Which of 10 crystals of space group F-43m that contain nitrogen has an effective electron mass of 0.39 mₑ, within 0.01 mₑ? The effective electron mass is calculated with PBE in VASP 6.6.1, one candidate at a time. We start from earlier calculations of the band gap. The table gives it for every candidate.

\begin{tabular}{lr}
\hline
candidate & band gap (eV) \\
\hline
MgAl2N2F2 & 0.9 \\
SiGe5N8 & 1.9 \\
Zr5SiN8 & 0.7 \\
Ge5SnN8 & 1.4 \\
Zr5SnN8 & 0.9 \\
Ti5SiN8 & 0.4 \\
Sc2ZnN2F2 & 0.4 \\
MgSc4ZnN4F4 & 1.8 \\
MgSc2N2F2 & 2.2 \\
Hf5SnN8 & 0.9 \\
\hline
\end{tabular}

For crystals of space group F-43m that contain nitrogen, band gap and effective electron mass mostly rise together in earlier results. A larger band gap thus points to a larger effective electron mass. This rule is limited to crystals of space group F-43m that contain nitrogen. Zr5SiN8 is calculated first and gives 0.27 mₑ. This is too low. The next candidate should have a larger band gap. Ge5SnN8, at 1.4 eV, gives 0.15 mₑ. The result for Ge5SnN8 moved away from the target, against the rule of thumb. So the band gap is not all that counts. The search continues. Since the result is too low, the next choice is MgSc2N2F2, with a larger band gap of 2.2 eV. The calculation gives 0.47 mₑ. A straight line through the two latest results hits the target at a band gap of roughly 2.0 eV. The best match left is SiGe5N8 with 1.9 eV. Its value is 0.39 mₑ. Its result lies within the tolerance of the target value, 0.39 mₑ. This crystal is the one sought.